We ask at which pressure the lattice parameter a of SnPbSeS (P-6m2) reaches 3.8444 Å, within 0.0040 Å. rev-vdW-DF2 calculations in Quantum ESPRESSO answer this. Calculations are available only at 0, 0.5, 1 and 2 GPa.

At 0 GPa, the result is 3.8964 Å. So far the value is too high. The next setting is 1 GPa, chosen because pressure usually shortens the lattice parameters. It gives 3.8461 Å. It matches the target of 3.8444 Å within the tolerance. No further runs are needed.